I wanted to find the pressure at which ZrSiC2 (Cm) had a volume per atom of 12.18 Å³, to within 0.02 Å³, and ran PBE calculations in GPAW to find it. I was limited to runs at 0, 1.5, 3 and 6 GPa, so no intermediate settings were tried.

The first run, at 0 GPa, gave 12.27 Å³.

Since pressure lowers the volume per atom and the current value was too high, the next run went to 1.5 GPa. That run gave 12.17 Å³.

That was within the tolerance of the target, so the search stopped there.

If one interpolates between the runs, 12.18 Å³ exactly would fall at about 1.35 GPa.